Search among crystals that contain iron for a crystal with the wanted formation energy

This search goes through 15 crystals that contain iron one at a time, calculating the formation energy with PBEsol in GPAW 26.7.0, until one reaches -0.5957 eV/atom within 0.0400 eV/atom. Values of mean nearest-neighbour distance already calculated for the candidates:

```
candidate           mean nearest-neighbour distance (Å)
MgFeCuMo (P4mm)                                    2.58
FeCoSi4 (R-3m)                                     2.31
ZnCrFeCo (F-43m)                                   2.50
FeAsS (P2_1/c)                                     2.23
ZrFe2Sn2 (I4/mmm)                                  2.66
FePt (CsCl type)                                   2.61
LaFeSb2O6 (R3)                                     2.05
Fe2GeSn (P-6m2)                                    2.51
CaFe2AsP (I4mm)                                    2.38
Fe3Ni3Se4 (Cm)                                     2.36
FeCo2NiB2 (Fmm2)                                   2.11
FeSeS (P2/m)                                       2.26
AlFe3AuB7 (Pm)                                     1.93
NbFeCo3Cu3 (P-4m2)                                 2.50
Fe3Co4Pd4Pt (Pmm2)                                 2.59
```

Previous results suggest that, for crystals that contain iron, the formation energy is mostly higher where the mean nearest-neighbour distance is larger. Candidates are picked with this in mind.

Starting with Fe2GeSn: -0.0884 eV/atom. Too high. Moving to a smaller mean nearest-neighbour distance, we try FeCoSi4 (2.31 Å), which gives -0.4607 eV/atom. The last two results, joined by a straight line, point to a mean nearest-neighbour distance of about 2.24 Å. Running FeAsS (2.23 Å), the nearest remaining, gives -0.5973 eV/atom. That matches the target of -0.5957 eV/atom. Search closed after three runs.